### Finding the strain along [010] under uniaxial stress that gives Fe2CoNi4Pt (Pmm2) a chosen volume per atom

Our question: at what strain along [010] under uniaxial stress does the volume per atom of Fe2CoNi4Pt (Pmm2) reach 12.09 Å³, within 0.01 Å³? We answer it with MACE-MPA-0 calculations in MACE 0.3.16. The answer must come from the settings we can actually run. Those are 0, +1.5, +3 and +4.5 %, and only those.

Run one, at 0 %, gives 11.89 Å³. So far the value is too low. Since stretching a crystal usually gives it more volume, the search moves to +1.5 %. That run gives 11.95 Å³. A linear estimate from the last two runs puts the target near +5.0 %. We take the closest setting we have, +4.5 %. The result is 12.09 Å³. That meets the tolerance. No further runs are needed.